## A crystal with a given minimum direct gap among crystals that contain arsenic

Among 11 crystals that contain arsenic, one with a minimum direct gap of 0.63 eV (tolerance 0.04 eV) is sought. Each candidate is calculated in turn with PBE in SIESTA. Already available for all candidates is the mean atomic mass:

| candidate | structure | mean atomic mass (u) |
|---|---|---|
| AlIn3As2P2 | Pm | 73 |
| K2Be2SbAs | P-6m2 | 49 |
| Ga3AlAs4 | R3m | 67 |
| GaInAsP | R3m | 73 |
| Al2GaIn3As3P3 | Cm | 65 |
| Al2Ga5As5P2 | R3m | 60 |
| Na3AsS4 | P-42_1c | 34 |
| GaAlAs2 | Pmn2_1 | 62 |
| Al2AsP | Cm | 40 |
| Li4AsF | R-3m | 20 |
| Ga4As3P | I-42m | 67 |

For crystals that contain arsenic, earlier results link a higher mean atomic mass mostly to a smaller minimum direct gap. The next candidate is picked accordingly.

The first run, for Ga3AlAs4, gives 0.35 eV. Below the target, so a lower mean atomic mass is needed: Al2Ga5As5P2, at 60 u, gives 0.65 eV. This crystal is therefore the answer, found after two runs.